The question addressed here is at which biaxial strain in the (110) plane the volume per atom of LaCuSeO (P4/nmm) reaches 17.765 Å³, within 0.020 Å³, and it is answered by r2SCAN+D3(BJ) calculations in VASP 6.6.1. Calculations are available only at -1.5, -1, -0.5 and 0 %, so the answer can be given only in terms of these settings.

Starting at −0.5 %, the first run returns 17.664 Å³.

It is established that stretching a crystal usually gives it more volume. As the value found up to this point is too low, the search continued at 0 %, where the calculation gave 17.768 Å³. No further calculation is required, as this result already lies within the tolerance.